**Screening of crystals of space group R3m that contain phosphorus for a chosen density**

Among 9 crystals of space group R3m that contain phosphorus, I searched for one whose density is 2.7 g/cm³ to within 0.1 g/cm³. Each candidate was calculated separately with PBE in VASP.

Known mean atomic mass of the candidates:

| candidate | mean atomic mass (u) |
|---|---|
| Al4SbAs2P | 51 |
| In5Sb3P2 | 100 |
| Al8SbP7 | 35 |
| NaScPBr | 45 |
| CaZrPN | 44 |
| BeGeP2 | 36 |
| Al4AsP3 | 34 |
| Al7As5P2 | 45 |
| AlGaIn2As3P | 73 |

To choose among the candidates, I rely on earlier results for crystals of space group R3m that contain phosphorus, which show that those with a higher mean atomic mass mostly have a higher density.

I started with NaScPBr and obtained 3.1 g/cm³. The result is above the target. Next came Al8SbP7, with a lower mean atomic mass of 35 u, which gave 2.6 g/cm³. This is the crystal the search was meant to find, and no further candidates need checking.